## Finding the share of S replaced by O that gives Lu2S3 (R-3c) a chosen formation energy

At what share of S replaced by O does the formation energy of Lu2S3 (R-3c) come to −2.180 eV/atom, within 0.070 eV/atom? I answered this with MACE-MPA-0+D3(BJ) calculations in MACE. Only a fixed set of settings was available for the calculations, namely 0, 16.7, 66.7, 83.3 and 100 %, so the answer has to be one of these.

Starting at 100 % gives a value of −3.920 eV/atom.
The first run used the setting at one end of the available range, and the value it gave was too low. This meant that only the settings on one side of it were left to try, so the next run used 66.7 %, which gave −3.256 eV/atom.
The last two runs, joined by a straight line, point to about 13 %. At 16.7 %, the closest setting to that, the value is −2.389 eV/atom.
A straight line through the last two runs reaches the target at about 5 %. The nearest available setting is 0 %, which gives −2.206 eV/atom.
The result is within the tolerance of the target, so the search finished after four runs.

For reference, every run is summarised in the following table in the order it was performed.

\begin{tabular}{lr}
\hline
share replaced (\%) & formation energy (eV/atom) \\
\hline
100 & -3.920 \\
66.7 & -3.256 \\
16.7 & -2.389 \\
0 & -2.206 \\
\hline
\end{tabular}